There are 9 crystals that contain germanium to choose from. We want one with a band gap of 0.868 eV, give or take 0.200 eV. We calculate one candidate at a time with HSE06 in VASP. The relaxation of the structures was done beforehand, with PBE.

The following table lists the mean atomic mass of the candidates, which is already known.

```
candidate        mean atomic mass (u)
Si3Ge3N8 (Imm2)                 29.59
GePbBi2 (P3m1)                 174.45
TiCd2GeO6 (R3)                  44.13
Si4GeSn (Imm2)                  50.61
Si5GeC6 (P31m)                  23.76
Si3Ge3N8 (R3)                   29.59
Si2Ge (I-4m2)                   42.93
SiGeN2O (P2_1)                  28.95
Si3GeO8 (Immm)                  23.74
```

I used a trend from earlier results for crystals that contain germanium. In these, a higher mean atomic mass mostly comes with a smaller band gap.

First we calculate TiCd2GeO6. It gives 3.762 eV. This is too high. So we pick a crystal with a higher mean atomic mass: GePbBi2, with 174.45 u. It gives 0.000 eV. Since the result is too low, we look for a lower mean atomic mass. Si4GeSn has 50.61 u. Its result is 0.979 eV. This is within the tolerance. So this crystal is the one, found after three runs.